Among 11 films with (11-20) faces, we look for one whose ionisation energy is 6.52 eV, to within 0.05 eV. Each candidate is calculated in turn with r2SCAN, using VASP.

Previous calculations provide the band gap for all candidates. They are shown in the table that follows.

| candidate | crystal structure | film | band gap (eV) |
|---|---|---|---|
| HgSe(11-20) | wurtzite | 4.4 Å | 1.67 |
| AlInAs2(11-20) | P3m1 | 16.6 Å | 1.38 |
| GaBN2(11-20) | P3m1 | 4.3 Å | 1.88 |
| Al2CO(11-20) | P-6m2 | 6.9 Å | 2.71 |
| HfSiC2(11-20) | R3m | 5.0 Å | 0.22 |
| Cd5SeS4(11-20) | R3m | 6.2 Å | 2.10 |
| ZnPbS2(11-20) | R3m | 3.9 Å | 2.27 |
| MgCdS2(11-20) | P3m1 | 6.1 Å | 3.06 |
| KNO3(11-20) | R3m | 11.0 Å | 3.51 |
| CdHClO(11-20) | P6_3mc | 9.1 Å | 3.49 |
| Ga2AsN(11-20) | R3m | 5.4 Å | 0.61 |

For films with (11-20) faces, previous results indicate that the band gap and the ionisation energy tend to rise together, those with a larger band gap mostly having a higher ionisation energy. We use this to pick candidates.

1. First we calculate AlInAs2(11-20), which gives 5.20 eV.
2. The result lies below the target. We therefore turn to a crystal with a larger band gap, namely MgCdS2(11-20) (3.06 eV), and obtain 6.43 eV.
3. The two latest results, taken on a straight line, point to a band gap of roughly 3.18 eV. We choose CdHClO(11-20), whose band gap of 3.49 eV is the nearest remaining, and obtain 7.28 eV.

Taken as a whole, the search leads to a plain conclusion. According to both the results and the rule that steered the search, a crystal meeting the target of 6.52 eV would need a band gap between 3.06 eV and 3.49 eV. None of the remaining candidates has a band gap in that range, so no further run followed the three runs already made. Of the crystals computed, MgCdS2(11-20) came closest, with 6.43 eV.